The question is at which biaxial strain in the (0001) plane the mean nearest-neighbour distance of Ti8C5 (R-3m) reaches 2.109 Å, within 0.002 Å. I approached it with PBEsol calculations in VASP. Please keep in mind that only -1.5, 0, +1.5 and +3 % can be computed. Intermediate settings are not accessible.

At -1.5 %, the calculation gives 2.085 Å. Because stretching a crystal usually moves its atoms apart, and the current value is too low, the appropriate next step is 0 %. The run there gives 2.097 Å. A straight line through the last two runs reaches the target at about +1.5 %. The nearest available setting is +1.5 %, which gave 2.110 Å. With the result inside the tolerance, the search stops at this point.